## The density of Mo4Te5S3 (Pm) as a function of share of Te replaced by Se

We ask at which share of Te replaced by Se the density of Mo4Te5S3 (Pm) reaches 6.548 g/cm³, within 0.030 g/cm³. LDA calculations in SIESTA 5.4.2 answer this. Calculations are available only at 0, 20, 60, 80 and 100 %.

The first run, at 60 %, gives 6.680 g/cm³.
This is too high. One run does not show which way to go. A second run at 80 % gives 6.562 g/cm³.
The tolerance is met, and the search ends here.